## Search among films with (010) faces for a specified value of the ionisation energy

An ionisation energy of 5.79 eV, within 0.05 eV, is sought among 14 films with (010) faces. For this purpose, the candidates are calculated individually with GPAW 26.7.0 at the LDA level. Prior to these calculations, all structures had been relaxed with PBE.

The candidates are listed below together with their band gap, taken from earlier calculations.

```
candidate,crystal structure,film,band gap (eV)
SiO2(010),Cc,13.2 Å,1.584
Nb2Se3(010),P2_1/m,5.2 Å,0.289
Al4GaAsP4(010),Cm,7.9 Å,1.253
Zn3TeSeS(010),Cm,4.1 Å,2.651
Ta2O5(010),Pmmn,19.7 Å,0.906
GeSnSb2Te5(010),Cm,6.2 Å,0.760
AlGa2As3(010),Imm2,18.3 Å,0.873
AlGa2As2P(010),Imm2,12.0 Å,0.992
Si2P2O(010),Cmc2_1,9.5 Å,1.033
ZnBe3TeSe2S(010),Cm,15.2 Å,1.689
BiSeCl(010),Pnma,4.2 Å,2.204
ScAlGaN3(010),Imm2,6.6 Å,1.816
Pb2O3(010),P2_1/c,5.8 Å,1.203
ZnCdHgTe3(010),Imm2,4.6 Å,1.493
```

The choice of the next candidate was guided by earlier results for films with (010) faces, according to which the ionisation energy mostly rises with the band gap.

1. A first calculation is performed for SiO2(010) and yields an ionisation energy of 6.88 eV.
2. This result is too high, so a crystal with a smaller band gap is taken next: Nb2Se3(010), with a band gap of 0.289 eV. It gives 5.02 eV.
3. Assuming a linear relation between the last two points, the target corresponds to a band gap of roughly 0.825 eV. Among the candidates left, AlGa2As3(010) is closest at 0.873 eV, and it yields 5.28 eV.
4. Since the value is too low, the search moves to a larger band gap. For Al4GaAsP4(010), with 1.253 eV, 5.77 eV is obtained.

This is within the tolerance of the target, 5.79 eV, and this crystal is therefore identified as the one sought. The search ended after four runs.